## Al2GaIn2P5 (R3m): strain normal to the plane against biaxial strain in the (10-10) plane

At which biaxial strain in the (10-10) plane does the strain normal to the plane of Al2GaIn2P5 (R3m) reach 0.37 %, within 0.07 %? Calculations with PET-MAD-S 1.6+D3(BJ) in UPET 0.3.1 answer this. Runs are possible only at -1, -0.5, +0.5 and +1 %.

First run: at +1 %, the value is −0.73 %.

The value so far is too low. We know that a crystal that is stretched in a plane usually gets thinner across it. This points to −0.5 % as the next setting. It gives 0.35 %.

This result meets the target. The search stops after two runs.